A crystal with a prescribed mean nearest-neighbour distance from among crystals with the rutile structure

Among 10 crystals with the rutile structure, I looked for one with a mean nearest-neighbour distance of 1.888 Å within 0.030 Å, calculating the mean nearest-neighbour distance with PET-OMAD-S in UPET 0.3.1 for one candidate at a time.

I list below the mean atomic mass of each candidate, which is known in advance.

| candidate | mean atomic mass (u) |
|---|---|
| NbO2 | 41.63 |
| WS2 | 82.65 |
| VO2 | 27.65 |
| Li2O | 9.96 |
| K2O | 31.40 |
| Hf2N | 123.66 |
| Na2O | 20.66 |
| RuPb2 | 171.82 |
| PbO2 | 79.73 |
| Zr2N | 65.48 |

Within crystals with the rutile structure, earlier calculations show that the mean nearest-neighbour distance mostly rises together with the mean atomic mass, such that a higher mean atomic mass means a larger mean nearest-neighbour distance. The search followed this trend.

My first calculation was for PbO2, giving 2.184 Å. With the result too high, I selected Na2O, which has a lower mean atomic mass of 20.66 u. It yielded 2.293 Å. The calculation for Na2O departs from the rule of thumb, moving away from the target. Other factors besides the mean atomic mass evidently play a role. I proceeded with the search. Since the result is above the target, the next candidate was Li2O, with a lower mean atomic mass of 9.96 u. This gave 1.890 Å. This matches the target of 1.888 Å within the tolerance, so the search ended here after three runs.